Density of Ru2Si3 (P-4c2) as a function of strain along [001] under uniaxial stress

For Ru2Si3 (P-4c2), which strain along [001] under uniaxial stress gives a density of 7.024 g/cm³? Within 0.007 g/cm³ is close enough. Calculations with PBEsol in VASP will tell. The available settings are -4.5, -3, -1.5 and 0 %. No others can be run.

To begin, we take 0 %. This yields 6.981 g/cm³. The current value is too low. It is known that stretching a crystal usually lowers its density. This points towards −3 %, which gives 7.072 g/cm³. Fit a straight line to the last two points. It meets the target at about −1.4 %. So the next run is at −1.5 %, the nearest setting, and gives 7.026 g/cm³. This meets the target of 7.024 g/cm³. We stop here.